Dependence of the volume per atom of InSe (P6_3/mmc) on the strain along [1-100] under uniaxial stress

At what strain along [1-100] under uniaxial stress does the volume per atom of InSe (P6_3/mmc) come to 30.729 Å³, within 0.020 Å³? To find out, calculations were run with rVV10 in the unnamed plane-wave code. Calculations are available only at the settings -1, 0, +1 and +2 %.

The initial run is made at 0 % and gives 30.885 Å³.

The value so far is too high. Since stretching a crystal usually gives it more volume, the next run used -1 %, which gave 30.736 Å³.

That result is within the tolerance, and the search is complete after two runs.